## Screening of crystals of space group Cm for bulk modulus

Among 11 crystals of space group Cm, a crystal is sought whose bulk modulus equals 68.22 GPa, within 1.00 GPa. Each candidate is calculated in turn with PET-MAD-S 1.6 in UPET. Earlier calculations give the mean nearest-neighbour distance of each candidate, as listed below.

```
candidate	mean nearest-neighbour distance (Å)
Si12Ge3Sn	2.38
Hf2Pt2SeS7	2.45
YSc3InN5	2.23
In7As3P4	2.57
Au4Pb2SbP3	2.45
Al3GaInSb5	2.68
TiCu4GeS6	2.26
Cu3I2Br	2.52
Al6GaAs6P	2.44
Al2In3As2P3	2.44
Cd6Te5Se	2.77
```

Guided by earlier results for crystals of space group Cm, in which a larger mean nearest-neighbour distance mostly came with a lower bulk modulus, the search picks its candidates accordingly.

Calculation begins with In7As3P4, which gives 60.81 GPa. This is too low, so a crystal with a smaller mean nearest-neighbour distance comes next: Cu3I2Br, whose mean nearest-neighbour distance is 2.52 Å. It gives 47.96 GPa. The rule of thumb fails for Cu3I2Br, whose result moved away from the target, indicating that the mean nearest-neighbour distance does not account for everything. More candidates follow. A smaller mean nearest-neighbour distance is needed after this low result, and Al6GaAs6P, at 2.44 Å, is calculated next, giving 68.78 GPa. That crystal meets the target of 68.22 GPa, and the search stops here.